We look for the biaxial strain in the (11-20) plane that gives MoSe2 (P6_3/mmc) a mean nearest-neighbour distance of 2.554 Å, within 0.001 Å. Each run is an rVV10 calculation in the unnamed code. You can run the calculation at -1.5, 0, +1.5 and +3 %, but at no other setting.

The first run is at 0 %. It gives 2.569 Å. With −1.5 % we get 2.554 Å. We chose this setting because the last value was too high and stretching a crystal usually moves its atoms apart. That meets the target of 2.554 Å. No more runs are needed.